### Finding the biaxial strain in the (100) plane at which Zr3HfO8 (Pmm2) has the wanted strain normal to the plane

The question for Zr3HfO8 (Pmm2) is at which biaxial strain in the (100) plane its strain normal to the plane reaches 0.637 %, within 0.100 %. We answer it with PBE calculations in the unnamed plane-wave code. The available settings are -1.6, -0.8, +0.8 and +1.6 %, and any answer must come from this list.

A first run at +0.8 % yields -0.629 %. Our current value was too low. Physics helps here: a crystal that is stretched in a plane usually gets thinner across it. That fixes the side of the next setting, -0.8 %, and the run there gave 0.639 %. That meets the target of 0.637 % within the tolerance, which ends the search after two runs.